A Debye temperature of 108.06 K, to within 7.00 K, is the aim of a search among 13 crystals that contain potassium. Candidates are calculated one at a time with AM05 in SIESTA.

For each candidate, the mean nearest-neighbour distance from earlier calculations is shown in the table.

\begin{tabular}{lr}
\hline
candidate & mean nearest-neighbour distance (Å) \\
\hline
CsK2P (Heusler) & 3.519 \\
RbKCd2F6 (Fm-3m) & 2.404 \\
K4ICl3 (Pm-3m) & 3.311 \\
KI (rock salt) & 3.565 \\
K4HgAsP (R3m) & 2.946 \\
KH (rock salt) & 2.848 \\
K4I3Cl (Pm-3m) & 3.498 \\
Cs3KAu4 (Im-3m) & 3.601 \\
KCl (rock salt) & 3.182 \\
K4H3I (Pm-3m) & 3.214 \\
KGeI2Br (P4/mmm) & 3.075 \\
CsK3Au4 (Im-3m) & 3.451 \\
K2ICl (P4/mmm) & 3.412 \\
\hline
\end{tabular}

Earlier results for crystals that contain potassium indicate that a larger mean nearest-neighbour distance mostly comes with a lower Debye temperature, and the candidates are chosen with this in mind.

The search starts with KCl, giving 229.19 K.

The value lies above the target. The next candidate, Cs3KAu4, has a larger mean nearest-neighbour distance (3.601 Å) and yields 108.19 K.

This crystal is therefore the one sought, and the search is ended.